YIn3 (Cu3Au type): mean nearest-neighbour distance controlled by biaxial strain in the (001) plane

A series of LDA calculations with SIESTA was used to identify the biaxial strain in the (001) plane at which the mean nearest-neighbour distance of YIn3 (Cu3Au type) comes to 3.0982 Å, within 0.0070 Å. Calculations are available only at the following settings: -4.5, -3, -1.5 and 0 %.

The search started at 0 % with a result of 3.1924 Å. It is known that stretching a crystal usually moves its atoms apart. As the value so far was too high, the search moved to -1.5 %, where the result was 3.1444 Å.

Drawing a straight line through the two most recent runs gives an estimate of about -2.9 %. The nearest setting available is -3 %, which yields 3.0965 Å. With the target of 3.0982 Å reproduced within the tolerance, the search is complete.